**Selecting from crystals that contain silicon by band gap**

From a set of 8 crystals that contain silicon, a crystal with a band gap of 6.713 eV, within 0.200 eV, is to be found. For this, PBE calculations in VASP are carried out on one candidate after another. Structural relaxation had been performed separately, with r2SCAN, before the values reported here were computed. For all candidates, the mean atomic mass is available beforehand, as listed below.

\begin{tabular}{lrr}
\hline
candidate & structure & mean atomic mass (u) \\
\hline
SiSn3O8 & P2 & 42.7 \\
SiCO4 & P2\_1 & 17.3 \\
Ta3Si5 & P4/mmm & 85.4 \\
HfSiO4 & Fmmm & 45.1 \\
Zr3SiO8 & Pmmm & 35.8 \\
Si2SnC & Cm & 46.7 \\
Ti2WMoSi4Ge4 & C2 & 64.9 \\
Si4SnC & Cm & 40.5 \\
\hline
\end{tabular}

The choice of the next candidate is guided by earlier results for crystals that contain silicon, in which a higher mean atomic mass is mostly accompanied by a smaller band gap.

The first candidate is Zr3SiO8, with a calculated band gap of 1.466 eV. This is below the target, so a crystal with a lower mean atomic mass is taken next. The choice is SiCO4, whose mean atomic mass is 17.3 u, and it gives 6.637 eV. This result, 6.637 eV for SiCO4, satisfies the target, and the search concludes.